Identifying a crystal with a given defect formation energy among point defects in crystals that contain vanadium

We search 9 point defects in crystals that contain vanadium for one with a defect formation energy of 3.4 eV within 0.4 eV, calculating defect formation energy with PBE in VASP 6.6.1 for one candidate at a time.

The maximum shift of a host atom of the candidates, known from previous calculations, is listed below.

```
candidate,crystal structure,defect,max. shift of a host atom (Å)
BaNb2V2O11,R-3m,"V vacancy, cell of 31 atoms",0.50
Ta3VO8,Cmmm,"O vacancy (site 1 of 3), cell of 23 atoms",0.21
Nb2VN3,Pmn2_1,"N vacancy (next to 4 Nb and 2 V), cell of 23 atoms",0.08
NbVO5,Cc,"O vacancy (site 4 of 5), cell of 27 atoms",0.29
VN,P6_3/mmc,"V vacancy (site 2 of 2), cell of 31 atoms",0.09
V2FePd,P4/mmm,"Fe vacancy, cell of 31 atoms",0.13
Ta3VO10,Amm2,"O vacancy (site 5 of 6), cell of 27 atoms",0.54
V6Ni16Si7,Fm-3m,"Ni-on-Si antisite (site 2 of 2), cell of 29 atoms",0.05
Mg2VBiO6,Pnma,"V vacancy, cell of 39 atoms",1.36
```

Previous results for point defects in crystals that contain vanadium establish a tendency for the defect formation energy to be higher where the maximum shift of a host atom is larger. The search makes use of this.

1. The first calculation, for the V vacancy in BaNb2V2O11, yields 15.2 eV.
2. This is above the target, so the next candidate has a smaller maximum shift of a host atom: the N vacancy in Nb2VN3, with a maximum shift of a host atom of 0.08 Å. It gives 4.0 eV.
3. A linear estimate in maximum shift of a host atom gives about 0.06 Å. The best match left is the Ni-on-Si antisite in V6Ni16Si7 (0.05 Å), with 2.6 eV.

Over three runs, the search yields no match. A maximum shift of a host atom between 0.05 Å and 0.08 Å is indicated for the sought crystal by the data obtained and by the search rule. Among the untried candidates, none lies within these bounds. The N vacancy in Nb2VN3 gives the closest result, 4.0 eV.